Aim: find which of 11 crystals of four elements has a c-axis lattice thermal conductivity at 300 K of 11.1 W/(m K), within 0.8 W/(m K). The c-axis lattice thermal conductivity at 300 K is calculated with PBEsol in VASP, one candidate at a time.

Known values of transverse speed of sound from earlier calculations are given in the table for each candidate.

```
candidate   structure  transverse speed of sound (km/s)
MgSnB2O6          R-3                               4.3
KLiZnTe2        I-4m2                               1.6
AlGa2In2P5        R3m                               3.2
MgZn2Te2Se      I-4m2                               2.0
AlIn2AsP2       I-4m2                               2.7
LuBi2IO4       P4/mmm                               2.2
Ba3HfSn2O9      P-3m1                               3.6
ScAlGa2N4       P-4m2                               3.9
Ba2CuClO2        R-3m                               1.8
ScAl2GaN4         R3m                               5.6
YScIn2N4          R3m                               4.0
```

For crystals of four elements, earlier results link transverse speed of sound and c-axis lattice thermal conductivity at 300 K. A higher transverse speed of sound mostly comes with a higher c-axis lattice thermal conductivity at 300 K. The choice below follows this.

1. First candidate: YScIn2N4. Its c-axis lattice thermal conductivity at 300 K comes out at 4.9 W/(m K).
2. The last result is too low, so the search moves to a higher transverse speed of sound. MgSnB2O6 (4.3 km/s) gives 11.5 W/(m K).

It matches 11.1 W/(m K) within the tolerance. The search ends with this crystal.